# Tuning the mean nearest-neighbour distance of MgS2 (R-3m) by thickness of a film with (11-20) faces

This entry seeks the thickness of a film with (11-20) faces at which MgS2 (R-3m) has a mean nearest-neighbour distance of 2.204 Å. A deviation of 0.002 Å is accepted. The runs use r2SCAN in the unnamed code. Each run must use one of the settings 4, 10, 15.9 and 21.9 Å.

The first run, at 10 Å, gives 2.233 Å. The target is lower. With one run only, the way to go is unclear. The next run is at 4 Å. It gives 2.203 Å. The tolerance is met. The search is complete after two runs.